Which of these 10 crystals that contain indium has a minimum direct gap of 0.729 eV, within 0.090 eV? The minimum direct gap is calculated for one candidate at a time with PBE in Quantum ESPRESSO. The crystal structures were relaxed beforehand with PBEsol.

The table below gives the mean atomic mass of each candidate, which is known beforehand.

```
candidate,mean atomic mass (u)
Y2Sc2InN5 (R-3m),45
Al2In3Sb5 (I-4m2),101
ScAlIn2O6 (P-6m2),40
GaInCu2S4 (I-4),55
Sc3AlIn2N6 (Cm),40
InP (wurtzite),73
GaIn2P3 (P3m1),65
KInBrCl (P4mm),67
Y2InN3 (I4/mmm),56
Sc3In2N5 (R-3m),43
```

Earlier results for crystals that contain indium show that those with a higher mean atomic mass mostly have a smaller minimum direct gap. We use this to choose the next candidate.

For Al2In3Sb5, the first candidate, the calculation gives 0.304 eV. Since the result is too low, we turn to InP, which has a lower mean atomic mass (73 u). It gives 0.709 eV. Found it after two runs. The search ends.